## A crystal with a chosen shear modulus among crystals that contain hafnium

One candidate at a time, PET-OMAD-S calculations in UPET give the shear modulus of 9 crystals that contain hafnium, until one reaches 140.3 GPa within 5.0 GPa. Earlier calculations give the mean nearest-neighbour distance of each candidate:

```
candidate,mean nearest-neighbour distance (Å)
HfSnSe4 (I-4),2.5206
HfWSi2 (P4/mmm),2.6561
ZrHf3 (Imm2),3.0992
ZrHfV4 (Cm),2.6471
ZrHfPd2Si4 (Pm),2.5065
HfTi4CN4 (R3m),2.1319
HfPtSi (Pnma),2.5492
HfTi3Si2Ge2 (Pmm2),2.6228
ZrHfNbN3 (Imm2),2.2139
```

For crystals that contain hafnium, previous calculations show a trend: as the mean nearest-neighbour distance rises, the shear modulus mostly falls. A larger mean nearest-neighbour distance therefore suggests a lower shear modulus.

We begin with HfSnSe4. Its shear modulus comes out as 7.2 GPa. This is too low, so a crystal with a smaller mean nearest-neighbour distance is next: HfTi4CN4, with 2.1319 Å. It gives 164.9 GPa. Based on a straight line through the last two values, the target lies at a mean nearest-neighbour distance of approximately 2.1925 Å. The closest candidate not yet calculated is ZrHfNbN3, at 2.2139 Å, and its result is 139.5 GPa. Its value matches the target of 140.3 GPa within the tolerance, so this is the crystal the search looked for.